## Finding the biaxial strain in the (0001) plane that gives Cd2AsCl (P3m1) a target volume per atom

This page tracks a search for the biaxial strain in the (0001) plane that brings the volume per atom of Cd2AsCl (P3m1) to 29.9 Å³ within 0.1 Å³, with each run done in VASP at the PBE level. The settings open to us are -3.6, -2.4, -1.2 and 0 %, and no runs are possible in between.

A first run at -2.4 % comes out at 30.3 Å³.

Our current value is too high. Physics points the way here: stretching a crystal usually gives it more volume. Following that, we moved to -3.6 % and obtained 29.9 Å³. The result is within the tolerance, which completes the search after two runs.